Calculations with PBEsol in VASP were used to find the pressure giving Mn2SeS (P-6m2) a lattice parameter a of 3.503 Å, within 0.020 Å. No runs were possible between or beyond the listed settings, which were 0, 5, 10, 15 and 20 GPa.

The run at 5 GPa came first and gave 3.325 Å.

The next setting, 0 GPa, was chosen on the side indicated by the fact that pressure usually shortens the lattice parameters, as the value so far was too low. It gave 3.514 Å. This was close enough to 3.503 Å, and the search was closed after two runs.